## Search over biaxial strain in the (100) plane for a target in-plane stress in Nb2O5 (C2/m)

Using the unnamed code with r2SCAN, we look for the biaxial strain in the (100) plane at which the in-plane stress of Nb2O5 (C2/m) comes to 2.282 GPa, to within 0.300 GPa. Runs are possible only at -1.5, -0.75, +0.75 and +1.5 %.

With -1.5 % as the starting point, the value is -3.880 GPa. It is known that more stretching needs more tensile stress. With the current value too low, that points to -0.75 %, and the run there gives -1.885 GPa.

A straight line through the last two runs reaches the target at about +0.82 %. The nearest available setting, +0.75 %, gives 1.563 GPa. Still short of the target, so the search continues to +1.5 %: 3.045 GPa. Neither +0.75 % nor +1.5 % hits the target of 2.282 GPa within the tolerance, although the two neighbouring settings bracket it. With 1.563 GPa, +0.75 % comes closest. On a straight line between their results, the target falls at about +1.11 %.